Target: a minimum direct gap of 1.29 eV for Al3InN4 (P3m1), within 0.01 eV, reached by adjusting the biaxial strain in the (0001) plane. Each run is a PBE calculation in ABINIT. Prior to these calculations, all structures had been relaxed with PBEsol. Runs can be performed at the following settings only: -1.5, -1, -0.5 and 0 %.

A first run at 0 % gives 1.41 eV.

An extreme setting was used first and produced a result above the target. Only one side of the range is left to search. -1 % gave 1.34 eV.

The last two runs, joined by a straight line, point to about -1.71 %. At -1.5 %, the nearest available, 1.30 eV is obtained.

With this, the target of 1.29 eV is matched within the tolerance. The search ends here.